Matching a target band gap within crystals of space group R-3m

This section searches 17 crystals of space group R-3m for a band gap of 5.79 eV, with a tolerance of 0.20 eV. The band gap is calculated for each candidate in turn, with revTPSS in VASP. Earlier calculations give the mean nearest-neighbour distance of each candidate, as listed below.

```json
[
  {"candidate": "CdGeN2", "mean nearest-neighbour distance (Å)": 1.8789},
  {"candidate": "Rb2CdSe2O6", "mean nearest-neighbour distance (Å)": 2.0140},
  {"candidate": "HfTiO4", "mean nearest-neighbour distance (Å)": 2.1062},
  {"candidate": "NaHF2", "mean nearest-neighbour distance (Å)": 1.4441},
  {"candidate": "Ca3P2O8", "mean nearest-neighbour distance (Å)": 1.7267},
  {"candidate": "AlSb", "mean nearest-neighbour distance (Å)": 3.1356},
  {"candidate": "Bi", "mean nearest-neighbour distance (Å)": 3.0864},
  {"candidate": "HfSi5N8", "mean nearest-neighbour distance (Å)": 1.8448},
  {"candidate": "K4ZnAs2", "mean nearest-neighbour distance (Å)": 2.9163},
  {"candidate": "NiCu", "mean nearest-neighbour distance (Å)": 2.4654},
  {"candidate": "NaLaS2", "mean nearest-neighbour distance (Å)": 2.9195},
  {"candidate": "AlP", "mean nearest-neighbour distance (Å)": 2.3091},
  {"candidate": "Tl2CdSe2O6", "mean nearest-neighbour distance (Å)": 1.9943},
  {"candidate": "K4CdP2", "mean nearest-neighbour distance (Å)": 2.9350},
  {"candidate": "FeNi", "mean nearest-neighbour distance (Å)": 2.4814},
  {"candidate": "K2CdSe2O6", "mean nearest-neighbour distance (Å)": 1.9813},
  {"candidate": "InSn", "mean nearest-neighbour distance (Å)": 3.2962}
]
```

Earlier results for crystals of space group R-3m show that those with a larger mean nearest-neighbour distance mostly have a smaller band gap. This guides the choice of the next candidate.

The first candidate is FeNi, with a band gap of 0.00 eV.

That is too low, so a crystal with a smaller mean nearest-neighbour distance comes next: Ca3P2O8, whose mean nearest-neighbour distance is 1.7267 Å. It gives 5.73 eV.

Since the value is within the tolerance, this crystal is the answer, and no further crystals need to be checked.